## Setting the elastic constant C33 of BeO (wurtzite) by adjusting the pressure

The aim is to find the pressure giving BeO (wurtzite) an elastic constant C33 of 502 GPa, accurate to 3 GPa. Each run is a PBEsol calculation in Quantum ESPRESSO 7.5. The set of possible runs is fixed: 0, 3, 6 and 12 GPa.

A first calculation at 0 GPa yields 476 GPa. With the first run at the end of the available range and its result too low, the search can only move one way. Next is 3 GPa, which gives 494 GPa.

The direction was right but the step too short. A run further on, at 6 GPa, gives 511 GPa. Since 3 GPa and 6 GPa are next to each other among the settings and the target of 502 GPa lies between their results, there is nothing further to try. Neither is within the tolerance. The nearer result is 494 GPa, for 3 GPa, and a straight line between the two reaches the target at about 4.4 GPa.